**How the biaxial strain in the (0001) plane controls the density of Si2C3 (R3m)**

Here the task is to find which biaxial strain in the (0001) plane gives Si2C3 (R3m) a density of 3.13 g/cm³, within 0.01 g/cm³, and PBEsol calculations in the unnamed plane-wave code do the work. We're limited here, because the only settings available for a run are 0, +0.5, +1 and +1.5 %.

Beginning at 0 %, the result is 3.16 g/cm³. The value so far is too high, and since stretching a crystal usually lowers its density, the next setting to try is +1 %, which gives 3.10 g/cm³. From the last two runs, a straight line suggests about +0.50 %. So +0.5 % is next, being the nearest we have, and it comes out at 3.13 g/cm³. That is close enough, and with three runs made the search is finished.